# Picking out one of the crystals of four elements by its mean nearest-neighbour distance

Out of 15 crystals of four elements, which one has a mean nearest-neighbour distance of 2.203 Å, within 0.040 Å? We calculate mean nearest-neighbour distance one candidate at a time with PBEsol in Quantum ESPRESSO. We already have the mean atomic mass for every candidate, listed below.

| candidate | mean atomic mass (u) |
|---|---|
| Nb2W2CN3 (P3m1) | 75.94 |
| Zr2NbRu3Si3 (Amm2) | 73.65 |
| BaPd2GeP (P4mm) | 90.75 |
| AlGaInAs3 (P3m1) | 72.72 |
| TiNi4GeO8 (F-43m) | 34.52 |
| Li3Fe3PdO8 (R-3m) | 28.18 |
| K2TiCoO4 (Pmm2) | 31.12 |
| ZrHf2TiN4 (R3m) | 69.01 |
| Al2B2AsN3 (Amm2) | 24.07 |
| Al2GaInO6 (R3) | 33.45 |
| NbCr2MoN4 (P3m1) | 43.61 |
| TiV2MoN4 (P-3m1) | 37.72 |
| LiP2HO6 (R32) | 16.59 |
| Sc2AlBiO6 (P-6m2) | 42.19 |
| Ga6Sb3As2P (Pm) | 80.37 |

So to pick the next candidate, we lean on what earlier results show for crystals of four elements: those with a higher mean atomic mass mostly have a larger mean nearest-neighbour distance. First up is K2TiCoO4: 2.063 Å. This is too low. A crystal with a higher mean atomic mass is next. This is Sc2AlBiO6, with a mean atomic mass of 42.19 u. It gives 2.034 Å. So Sc2AlBiO6 took us further from the target, even though mean atomic mass said otherwise. Mean atomic mass is only a rough guide, and the search continues. Since the result is below the target, we pick NbCr2MoN4 with its higher mean atomic mass of 43.61 u. That gives 2.071 Å. Too low. Next is ZrHf2TiN4, whose mean atomic mass is higher at 69.01 u, and it gives 2.204 Å. So this is the crystal we were looking for.